Search among films that contain sulfur for a wanted ionisation energy

Target ionisation energy 4.7 eV, tolerance 0.1 eV, among 15 films that contain sulfur. Calculations one candidate at a time, PBE in Quantum ESPRESSO. Band gap of each candidate, from earlier calculations:

```
candidate,crystal structure,film,band gap (eV)
CdHgS2(100),Pmn2_1,8.5 Å,1.31
Sn2SeS(100),Pmn2_1,6.2 Å,0.82
GeSnTeS(010),Cm,6.3 Å,0.52
SnS(110),Pnma,9.5 Å,0.94
MgS(001),rock salt,10.4 Å,2.91
ZnHgSeS(11-20),R3m,4.1 Å,1.68
NaS(11-20),P6_3/mmc,11.3 Å,1.20
Ge4SnTe4S(11-20),R3m,4.2 Å,0.81
AlInS3(11-20),R3c,9.5 Å,1.36
Cd4Se3S(010),Cm,8.7 Å,1.57
SnS2(001),Fd-3m,7.9 Å,0.94
Pb4TeS3(100),C2/m,14.2 Å,1.34
CdHgSeS(11-20),P3m1,6.5 Å,1.45
Cd3TeSeS(010),Imm2,8.9 Å,1.14
Li3PSe2S2(110),Fmm2,8.7 Å,2.31
```

The choice of candidate relies on earlier results for films that contain sulfur, in which a larger band gap mostly came with a higher ionisation energy.

1. Run 1: Li3PSe2S2(110). Result 5.9 eV.
2. A smaller band gap should lower the result. Candidate SnS(110) (0.94 eV) gives 5.2 eV.
3. The result is too high. The next candidate is GeSnTeS(010), with a smaller band gap of 0.52 eV. It gives 4.7 eV.

The target was 4.7 eV, and this crystal meets it. Search stopped after three runs.